Finding a wanted maximum zone-centre phonon frequency without LO shift among crystals of two elements

The task is to find, among 11 crystals of two elements, one with a maximum zone-centre phonon frequency without LO shift of 526 cm⁻¹, to within 10 cm⁻¹. Each candidate needs its own PW91 calculation in SIESTA. The following table shows, for each candidate, the bulk modulus that earlier calculations report.

\begin{tabular}{lrr}
\hline
candidate & structure & bulk modulus (GPa) \\
\hline
NbC & rock salt & 301.00 \\
InSb & wurtzite & 37.09 \\
AlAs & rock salt & 82.50 \\
TiN & rock salt & 278.01 \\
ZrN & rock salt & 252.73 \\
InAs & zinc blende & 49.39 \\
ZnSe & wurtzite & 64.81 \\
AlIr & CsCl type & 232.46 \\
HfN & rock salt & 273.86 \\
Ag3Au & Cu3Au type & 98.35 \\
ZrCu & CsCl type & 127.05 \\
\hline
\end{tabular}

Past results for crystals of two elements guide the search. In these crystals a higher bulk modulus mostly means a higher maximum zone-centre phonon frequency without LO shift. For TiN, the first candidate, you obtain 509 cm⁻¹. Since the value falls short of the target, NbC comes next, with a higher bulk modulus of 301.00 GPa. It gives 519 cm⁻¹. That matches the target of 526 cm⁻¹, and the search ends after two runs.